This entry finds the biaxial strain in the (001) plane at which the strain normal to the plane of CoNi5 (C2/m) reaches 0.62 %, within 0.10 %. Calculations with MEAM in LAMMPS supply each value. Runs are possible at -2, -1, +1 and +2 % only.

Starting at +2 %, the calculation gives -1.26 %.

The current value is too low. It is known that a crystal that is stretched in a plane usually gets thinner across it. This points the search to +1 %, and the run there gives -0.62 %.

A straight line through the last two runs reaches the target at about -0.9 %. The nearest available setting is -1 %, and it gives 0.59 %.

The value falls within the tolerance of the target, which ends the search.